Target: a maximum gap near the Fermi level of 2.2 eV, within 0.1 eV, among 14 tin-doped crystals. Method: PBE in VASP, one candidate per run.

Before the search starts, the distance to the site's neighbours of the candidates is already available from earlier calculations. The values are collected here.

| candidate | crystal structure | defect | mean distance to neighbours (Å) |
|---|---|---|---|
| InAlSb2 | R3m | Sn-doped, cell of 28 atoms | 2.7273 |
| Al2Ga2InAs5 | Imm2 | Sn-doped, cell of 30 atoms | 2.6945 |
| Li4Zn4AsP3 | P-43m | Sn-doped, cell of 48 atoms | 2.6306 |
| Al2GaInN4 | P-42m | Sn-doped, cell of 32 atoms | 2.0936 |
| AlSb | wurtzite | Sn-doped, cell of 36 atoms | 2.8918 |
| GaAlP2 | Cm | Sn-doped, cell of 24 atoms | 2.5764 |
| ScBiSb2Te3Se3 | – | Sn-doped, sheet, cell of 20 atoms | 3.0333 |
| GaInP2 | P-4m2 | Sn-doped, cell of 32 atoms | 2.5708 |
| K2NaInP2 | C2/c | Sn-doped, cell of 24 atoms | 2.7068 |
| YSc2InN4 | I-4m2 | Sn-doped, cell of 32 atoms | 2.3532 |
| GeC7 | P-43m | Sn-doped, cell of 64 atoms | 1.9344 |
| ScAl2InN4 | I-4 | Sn-doped, cell of 32 atoms | 2.1981 |
| Sc2AlN3 | Immm | Sn-doped, cell of 30 atoms | 2.2177 |
| RbGa3 | I-4m2 | Sn-doped, cell of 24 atoms | 2.7340 |

A guide for the search comes from earlier results for tin-doped crystals. Within this group, a larger distance to the site's neighbours mostly goes with a smaller maximum gap near the Fermi level.

Sn-doped ScBiSb2Te3Se3 is calculated first, and its maximum gap near the Fermi level is 0.7 eV. Since the value is too low, the next crystal should have a smaller distance to the site's neighbours. The choice is Sn-doped YSc2InN4, at 2.3532 Å, and it yields 0.4 eV. The rule of thumb fails for Sn-doped YSc2InN4, whose result moved away from the target. The distance to the site's neighbours is not all that counts, and further candidates are tried. Because the last result falls short of the target, Sn-doped GeC7 is taken next for its smaller distance to the site's neighbours of 1.9344 Å. Its result is 2.2 eV. With this the search is complete. This crystal meets the target of 2.2 eV within the tolerance.